Screening crystals of four elements by minimum direct gap

Among 10 crystals of four elements, we look for one with a minimum direct gap of 3.44 eV within 0.10 eV, calculating the minimum direct gap with TASK in GPAW 26.7.0 for one candidate at a time. A relaxation with PBE provides the crystal structures used here.

We start from the known mean atomic mass of the candidates, listed below.

```json
[
  {"candidate": "Li2SbH2Cl", "structure": "Pm", "mean atomic mass (u)": 29},
  {"candidate": "Cd6TeSe2S3", "structure": "P3m1", "mean atomic mass (u)": 88},
  {"candidate": "Sr2ZrTiO6", "structure": "I4/m", "mean atomic mass (u)": 41},
  {"candidate": "HfTiPb2O6", "structure": "Fm-3m", "mean atomic mass (u)": 74},
  {"candidate": "GaInAsP", "structure": "P-4m2", "mean atomic mass (u)": 73},
  {"candidate": "Zr2SiGeO8", "structure": "Cmm2", "mean atomic mass (u)": 34},
  {"candidate": "InGe2SbTe5", "structure": "Cm", "mean atomic mass (u)": 113},
  {"candidate": "ZnHgTeSe", "structure": "R3m", "mean atomic mass (u)": 118},
  {"candidate": "CaMgAsI", "structure": "Pmm2", "mean atomic mass (u)": 67},
  {"candidate": "Zr2HfSiO8", "structure": "I-4m2", "mean atomic mass (u)": 43}
]
```

Earlier results for crystals of four elements show that those with a higher mean atomic mass mostly have a smaller minimum direct gap. This guides the choice of candidates. The first candidate is Zr2SiGeO8, and its minimum direct gap comes out as 3.79 eV. Since the result is too high, the next candidate has a higher mean atomic mass. We choose Sr2ZrTiO6 (41 u) and obtain 3.53 eV. The result matches the target within the tolerance, which identifies this crystal as the one sought.